# Finding the share of In replaced by Al that gives In3AsP2 (Cm) a chosen volume per atom

For In3AsP2 (Cm), we need the share of In replaced by Al at which its volume per atom comes to 27.1 Å³ within 0.3 Å³. We find it with PBE+D3 runs in CP2K. The available settings are 0, 33.3, 66.7, 83.3 and 100 %, and runs are limited to these.

Starting at 33.3 %, the calculation yields 25.0 Å³.

The value is below the target. With only one point, the direction is unclear, so we try 66.7 % and get 23.1 Å³.

That step went the wrong way, so the next run is at 0 %, on the other side. It gives 27.1 Å³.

After three runs, 0 % gives 27.1 Å³, which meets the target of 27.1 Å³.